For BP (zinc blende), the aim is to find the share of B replaced by Ga at which the Debye temperature becomes 705.6 K, within 20.0 K. This was done with SevenNet-0, using SevenNet. Keep in mind that we can run it at 0, 25, 50, 75 and 100 %, and at no other setting.

I started at 25 %, which gave 486.6 K. That is too low, and from one run alone it isn't clear which way to go, so the second run was at 50 %. It gave 393.5 K. The result moved away from the target, so I went to the other side, to 0 %, which gave 710.7 K. That meets the target within the tolerance, so there was no need to go further. In all, the search used three runs. Between the runs, an interpolation puts exactly 705.6 K at about 0.6 %.

The table below lists every run from the steps above, in the order they were done.

```json
[
  {"share replaced (%)": 25, "elastic Debye temperature (K)": 486.6},
  {"share replaced (%)": 50, "elastic Debye temperature (K)": 393.5},
  {"share replaced (%)": 0, "elastic Debye temperature (K)": 710.7}
]
```